# Control of volume per atom in Zn2SeS (P3m1) by biaxial strain in the (0001) plane

This study identifies, by calculation, the biaxial strain in the (0001) plane required for the volume per atom of Zn2SeS (P3m1) to equal 21.26 Å³ within 0.06 Å³. All runs use PBEsol as implemented in VASP 6.6.1. The search is restricted to the discrete settings 0, +1, +2 and +3 %.

Starting at 0 %, we obtain 20.80 Å³. The result to date is too low. It is established that stretching a crystal usually gives it more volume, so the search continues with +2 %, for which a value of 21.38 Å³ is obtained. Since the target falls between the values obtained at 0 % and +2 %, an intermediate setting, +1 %, is chosen next. It gives 21.09 Å³. Although the results for the adjacent settings +1 % and +2 % enclose the target of 21.26 Å³, neither is sufficiently close. The search therefore ends without a match, the best result being 21.38 Å³ for +2 %. Interpolating linearly gives an estimate of roughly +1.6 %.